Among 17 crystals of space group I4_1/a, I looked for one with a band gap of 0.74 eV within 0.10 eV, calculating the band gap with PBEsol in GPAW 26.7.0 for one candidate at a time. Earlier calculations provide the volume per atom for each of the candidates. These values are collected in the table below.

```
candidate,volume per atom (Å³)
CaWS4,23.3
LaNbS4,24.0
HfNbO4,10.7
In4Au,23.9
BiVO4,12.6
CaMoO4,12.7
SrWS4,25.3
YVO4,11.6
WPbS4,24.4
LiAlH4,8.5
BaTeO4,16.7
KBrO4,16.6
LuVO4,11.2
VInO4,10.9
ZrHfS4,20.0
WPbSe4,27.8
NaAlH4,10.8
```

Among crystals of space group I4_1/a, a larger volume per atom has in earlier calculations mostly gone together with a smaller band gap, and I relied on this to choose the next candidate. The search opened with LuVO4, which yielded 2.49 eV. This is too high, so I turned to a crystal with a larger volume per atom: ZrHfS4, whose volume per atom is 20.0 Å³. It gave 0.87 eV. The value exceeds the target. I therefore chose a candidate with a larger volume per atom, namely CaWS4 (23.3 Å³), and obtained 0.78 eV. This agrees with 0.74 eV within the tolerance, so no further candidates needed to be examined.